Screening crystals of space group C2 for a chosen formation energy

Which of 9 crystals of space group C2 has a formation energy of -0.44 eV/atom, within 0.06 eV/atom? To answer this, we calculate the formation energy of one candidate after another with r2SCAN in VASP.

We begin from the values of mean nearest-neighbour distance found in earlier calculations, which are given for each candidate in the table.

| candidate | mean nearest-neighbour distance (Å) |
|---|---|
| Zn4Hg2Te4SeS | 2.56 |
| Zn2SnPbSb2As2 | 2.58 |
| Sc3Ga2InN6 | 2.18 |
| Al3GaOs2 | 2.58 |
| Ge2SnO6 | 1.77 |
| Si3C2O10 | 1.48 |
| ScAl2In3N6 | 2.14 |
| Cd2Sn2As3P | 2.58 |
| Si8Ge7C | 2.24 |

Among crystals of space group C2, a larger mean nearest-neighbour distance has mostly gone together with a higher formation energy in earlier results. We use this tendency to choose among the candidates.

We begin with Cd2Sn2As3P, for which the calculation gives -0.19 eV/atom.

Since the value is too high, the next candidate should have a smaller mean nearest-neighbour distance. We choose Zn4Hg2Te4SeS (2.56 Å), which gives -0.47 eV/atom.

The result matches the target of -0.44 eV/atom within the tolerance, so this is the crystal we were looking for.